# Selecting from crystals of space group I4/mmm by Debye temperature

Using SevenNet 0.13.0 with SevenNet-l3i5, we calculate the Debye temperature of 13 crystals of space group I4/mmm, one at a time, until one reaches 320.53 K within 20.00 K.

The table below lists the mean nearest-neighbour distance for every candidate, taken from earlier calculations.

```
candidate   mean nearest-neighbour distance (Å)
Sc2GaN3                                   2.146
Ni9Sn2Sb                                  2.602
TiTa2V2C5                                 2.116
BaVBi2                                    3.140
TiTa2Mo2C5                                2.163
Mg4CdO5                                   2.108
FeSiGe                                    2.363
Au3Pd5                                    2.837
Sc2AlN3                                   2.093
HfTi2C3                                   2.189
BaTiSb2                                   3.080
Co2NiCu                                   2.464
Sc2InN3                                   2.238
```

In earlier results for crystals of space group I4/mmm, candidates with a larger mean nearest-neighbour distance were mostly those with a lower Debye temperature. This informs which one we try next.

Our first calculation, for Co2NiCu, yields 457.39 K. The value is above the target. The next candidate should have a larger mean nearest-neighbour distance. Ni9Sn2Sb has 2.602 Å, and it gives 323.92 K. The search ends here, since this crystal is the one that matches 320.53 K.